## Search among crystals that contain zinc for a target mean nearest-neighbour distance

The aim is to find, among 12 crystals that contain zinc, one with a mean nearest-neighbour distance of 1.89 Å within 0.03 Å. Candidates are calculated one at a time with PET-MAD-S 1.6 in UPET. Known values of the mean atomic mass for the candidates are as follows.

```
candidate           mean atomic mass (u)
Mg3ZnSe4 (P-43m)                    56.8
ZnAl (Cm)                           46.2
ZnPb3S4 (R-3m)                     101.9
ZnGeN2 (R3m)                        41.5
Zn4Hg4Te4Se3S (Pm)                 115.2
Lu6ZnPbC2 (P4/mmm)                 134.6
Zn4SiGeSn2N8 (P1)                   44.5
NaZn2Ga2 (I4/mmm)                   58.6
ZnCu2SiSe3S (P1)                    61.2
MgZnCd2TeS3 (Pm)                    67.3
Ba2ZnWSe6 (Fm-3m)                   99.8
MgZn2CdS4 (P-42m)                   49.5
```

For crystals that contain zinc, previous results indicate that the mean nearest-neighbour distance is mostly larger where the mean atomic mass is higher. Candidates are chosen accordingly. The calculation for MgZnCd2TeS3, the first candidate, gives a mean nearest-neighbour distance of 2.46 Å. This is too high, so a crystal with a lower mean atomic mass is taken next: ZnGeN2, whose mean atomic mass is 41.5 u. It gives 1.87 Å. With the target at 1.89 Å, this result is close enough, and the search concludes with this crystal.